At which pressure does the mean nearest-neighbour distance of Sc2SeO2 (I4/mmm) reach 2.2417 Å, within 0.0020 Å? Calculations with CHGNet 0.3.0 in the chgnet package answer this. No setting other than 0, 3, 6 and 9 GPa can be run.

At 0 GPa, the starting value is 2.2918 Å. Because pressure usually brings the atoms closer together, a result that is too high points to 6 GPa. That run gives 2.2565 Å.

A linear estimate from the last two runs puts the target at about 8.5 GPa, so we run the closest setting, 9 GPa, and get 2.2423 Å. That is within tolerance, so no further run is needed. The search took three runs.